Finding the share of Al replaced by Cd that gives Al4GaAs5 (Cm) a wanted maximum gap near the Fermi level

At which share of Al replaced by Cd does the maximum gap near the Fermi level of Al4GaAs5 (Cm) reach 1.27 eV, within 0.02 eV? We answer this with PBEsol calculations in VASP 6.6.1. The choice is limited to 0, 8.33, 12.5 and 25 %, the only settings at which runs can be made.

A first run at 12.5 % gives 1.15 eV. This is below the target, but one point does not give a direction. A second run at 0 % gives 1.33 eV.

Since the target falls between the runs at 0 % and 12.5 %, the next run is at 8.33 %, in between: 1.28 eV. That is close enough to the target of 1.27 eV, and we are done after three runs. For exactly 1.27 eV, interpolation between the runs gives about 8.65 %.